Reaching a set volume per atom in Pd5IrSi2Ge (Amm2) by changing the biaxial strain in the (010) plane

The question is at which biaxial strain in the (010) plane the volume per atom of Pd5IrSi2Ge (Amm2) reaches 15.06 Å³, within 0.03 Å³. We answer it with PBE calculations in VASP. Only -3, -1.5, 0, +1.5 and +3 % are possible settings for a run here.

The first calculation is at 0 %, and it gives 14.90 Å³. The value so far is too low. Since stretching a crystal usually gives it more volume, the next setting to try is +3 %, and it gives 15.25 Å³. From the last two runs, a straight line gives about +1.4 %. Closest available is +1.5 %, which gives 15.06 Å³. This is close enough to 15.06 Å³, within the tolerance. The search ends after three runs.